The question addressed here is which of 13 films that contain zinc reaches a surface energy of 0.31 J/m², with a tolerance of 0.03 J/m². It is answered by calculating the surface energy with r2SCAN in VASP, candidate by candidate. Earlier calculations provide the mean nearest-neighbour distance for every candidate, as given in the following table.

| candidate | crystal structure | film | mean nearest-neighbour distance (Å) |
|---|---|---|---|
| ZnSe(10-10) | wurtzite | 3.5 Å | 2.3706 |
| ZnHgSeS(11-20) | R3m | 6.0 Å | 2.3876 |
| MgZnSe2(110) | I-42d | 8.2 Å | 2.4358 |
| Ca2ZnN2(100) | I4/mmm | 3.6 Å | 1.9788 |
| ZnHgTeSe(11-20) | R3m | 6.5 Å | 2.5120 |
| MgZnO2(11-20) | P-6m2 | 5.2 Å | 1.9621 |
| Zn2BeTeS2(010) | Imm2 | 5.9 Å | 2.2752 |
| CaZn2Sb2(10-11) | P-3m1 | 13.6 Å | 2.7498 |
| Zn2TeSe(11-20) | P3m1 | 4.2 Å | 2.4239 |
| Zn4HgTe5(11-20) | R3m | 8.7 Å | 2.6221 |
| ZnNiS4(010) | P2_1/c | 11.4 Å | 2.1657 |
| Zn2CdO3(110) | I4/mmm | 4.5 Å | 2.1224 |
| ZnSnSb2(110) | I-42d | 4.4 Å | 2.6665 |

In earlier results for films that contain zinc, those with a larger mean nearest-neighbour distance have, for the most part, a lower surface energy. The selection of candidates takes this into account.

Zn2BeTeS2(010) is taken as the starting candidate, and its surface energy is found to be 0.51 J/m². Too high, so Zn2TeSe(11-20) is tried next, with a larger mean nearest-neighbour distance of 2.4239 Å. Its result is 0.24 J/m². The straight line defined by the last two results meets the target at a mean nearest-neighbour distance of approximately 2.3853 Å. The next calculation is therefore for ZnHgSeS(11-20), whose mean nearest-neighbour distance of 2.3876 Å is the closest available, and it gives 0.26 J/m². Too low. The search turns to ZnSe(10-10), whose mean nearest-neighbour distance of 2.3706 Å is smaller, and finds 0.31 J/m². This lies within the tolerance around the target of 0.31 J/m², so this crystal is the one sought. The search required four runs.